The aim was to find which of 14 crystals that contain lithium had a volume per atom of 16.662 Å³, within 0.500 Å³. The volume per atom was calculated for one candidate at a time with PET-OMAD-S in UPET. The mean atomic mass of each candidate was already known and is listed below.

| candidate | structure | mean atomic mass (u) |
|---|---|---|
| LiAlPCl | R3m | 25.09 |
| LiAuB2C2 | Imm2 | 41.59 |
| Li2HgSnSe3S | Cm | 75.27 |
| LiCu3 | Cu3Au type | 49.39 |
| LiO | P4_2/mmc | 11.47 |
| Li7Ge2 | Cmmm | 21.54 |
| Li2BiSbO6 | R3 | 44.06 |
| LiSi2C4 | Amm2 | 15.88 |
| Li2HfTa | Pmm2 | 93.33 |
| CaLi2SiO4 | I-42m | 18.25 |
| LiYAuP2 | Pmmm | 70.95 |
| Li3Ag3Sn2 | Pmm2 | 72.73 |
| Li2Ga2Se3S | Cm | 52.79 |
| Li2ScNbS4 | P2/m | 35.00 |

Among crystals that contain lithium, a higher mean atomic mass had mostly gone with a larger volume per atom in earlier results. The search used this as a guide, within crystals that contain lithium only.

Candidate 1, LiO, gave a volume per atom of 10.581 Å³. The result lay below the target. The next candidate, Li2BiSbO6, had a higher mean atomic mass (44.06 u) and gave 11.926 Å³. Since the value fell short of the target, LiYAuP2 was chosen for its higher mean atomic mass of 70.95 u. Its result was 16.637 Å³. It matched 16.662 Å³ within the tolerance, which identified it as the crystal looked for. The search took three runs.